The question for AlGa3As3P (R3m) is which biaxial strain in the (0001) plane puts its band gap at 1.015 eV, allowing 0.020 eV either way. We find out with PBE+D4 calculations in CP2K. All structures used here had first been relaxed with PBEsol. The settings available for the runs were -1, 0, +1 and +2 %, and no others.

Our first run is at 0 %, and it comes out at 0.952 eV.

This is too low, but a single point does not show the direction, so we make a second run at +1 %. The result is 0.831 eV.

That moved away from the target, so the next run is on the other side, at −1 %, with 1.024 eV.

The result is within the tolerance, so the search is complete after three runs in total.

To hit 1.015 eV exactly, interpolation between the runs suggests about −0.87 %.